Target effective hole mass within crystals that contain germanium

Calculations with LDA in VASP 6.6.1, one candidate at a time, look for an effective hole mass of 1.60 mₑ within 0.06 mₑ among 10 crystals that contain germanium.

Earlier calculations give the band gap of each candidate:

| candidate | structure | band gap (eV) |
|---|---|---|
| GeSe2 | P3_221 | 0.8 |
| Si5GeC6 | P3m1 | 1.7 |
| SiGe2 | I-4m2 | 0.4 |
| HfTiSiGeO8 | I-4m2 | 2.9 |
| RbKGe2O3 | R-3m | 1.1 |
| Cs4GeSnPb2I12 | Pm | 1.8 |
| TiGeC2 | P6_3mc | 1.1 |
| Zr2GeSnO8 | Immm | 1.8 |
| HfSi4GeN8 | Pm | 2.9 |
| Si4GeC5 | I-4m2 | 1.3 |

Earlier results for crystals that contain germanium show that a larger band gap mostly goes with a larger effective hole mass. This guides the choice of candidates. Candidate 1 is RbKGe2O3, with an effective hole mass of 0.22 mₑ. Below the target, so a larger band gap is tried next. HfTiSiGeO8, at 2.9 eV, gives 2.16 mₑ. The result is too high, which points to a smaller band gap. The next candidate is therefore Zr2GeSnO8, with a band gap of 1.8 eV, and it gives 1.64 mₑ. Close enough to 1.60 mₑ, so this is the crystal sought.